**Search among crystals that contain gallium for a given volume per atom**

Which of 14 crystals that contain gallium has a volume per atom of 24.8 Å³, within 0.5 Å³? Runs with PBEsol in GPAW test one candidate at a time. For every candidate, the mean atomic mass is known in advance. It is listed below.

<table>
<tr><th>candidate</th><th>mean atomic mass (u)</th></tr>
<tr><td>AlGaInAs3 (Pmn2_1)</td><td>73</td></tr>
<tr><td>LiGa3Hg3Bi (P4mm)</td><td>128</td></tr>
<tr><td>GaInSb2 (Ima2)</td><td>107</td></tr>
<tr><td>GaB2SbAs2 (I-4m2)</td><td>60</td></tr>
<tr><td>Ga2InAsP2 (Imm2)</td><td>65</td></tr>
<tr><td>Ga2S3 (Cc)</td><td>47</td></tr>
<tr><td>Al2GaAu3Se6 (Cm)</td><td>99</td></tr>
<tr><td>Ga3Bi2As (P3m1)</td><td>117</td></tr>
<tr><td>Ga4Br7 (R-3m)</td><td>76</td></tr>
<tr><td>Al5GaAs6 (Pmm2)</td><td>55</td></tr>
<tr><td>Al2Ga2Se3S3 (Cm)</td><td>53</td></tr>
<tr><td>GaAgTeSe (Fmmm)</td><td>96</td></tr>
<tr><td>GaB2P3 (Cmc2_1)</td><td>31</td></tr>
<tr><td>Ga2GeTe2Se2 (I-4m2)</td><td>89</td></tr>
</table>

For crystals that contain gallium, earlier results link mean atomic mass and volume per atom. A higher mean atomic mass mostly comes with a larger volume per atom. The choice below follows this. The search starts with GaB2SbAs2. Result: 18.0 Å³. Below the target. Next candidate: GaInSb2, with a higher mean atomic mass of 107 u. Result: 31.4 Å³. A straight line through the last two results puts the target at a mean atomic mass of about 84 u. Of the candidates left, Ga2GeTe2Se2 comes nearest with 89 u, and it gives 24.0 Å³. A linear estimate places the target near a mean atomic mass of 91 u. The next candidate is GaAgTeSe (96 u), the closest of those remaining, with a result of 23.0 Å³. This step went away from the target, although the rule of thumb said otherwise. So the mean atomic mass does not explain everything. GaAgTeSe is set aside, and the search continues. As the value was too low, Al2GaAu3Se6 was taken next because of its higher mean atomic mass of 99 u. A value of 25.0 Å³ was obtained. It matches 24.8 Å³ within the tolerance. The search ends with this crystal.